The question is at which biaxial strain in the (001) plane the maximum zone-centre phonon frequency without LO shift of SiGe (P2_1/m) comes to 418.5 cm⁻¹, within 1.0 cm⁻¹. It is settled by MACE-MPA-0 calculations run in MACE. The settings open to us are limited to -2, -1, 0, +1 and +2 %.

At 0 % the result is 410.7 cm⁻¹. The result lies below the target, so a second run at -2 % is needed to find the direction. It gives 428.1 cm⁻¹. The last two runs give a linear estimate of about -0.9 %. Nearest available: -1 %, with 418.9 cm⁻¹. Close enough to 418.5 cm⁻¹, and the search stops here.